The task is to find the pressure that gives ZrRu3C (Pm-3m) a maximum zone-centre phonon frequency without LO shift of 539 cm⁻¹ within 2 cm⁻¹. Each run is a PBE calculation in SIESTA. Runs are restricted to the following settings: 0, 2, 4 and 6 GPa.

I started at 0 GPa, which gives 528 cm⁻¹. The opening run was at the limit of the settings and gave too low a value. All other settings are therefore on the same side, and 4 GPa came next. It returned 549 cm⁻¹. A straight line through the last two runs reaches the target at about 2.1 GPa. The nearest available setting is 2 GPa, which gives 538 cm⁻¹. The value is acceptably close to 539 cm⁻¹, so no further runs are needed.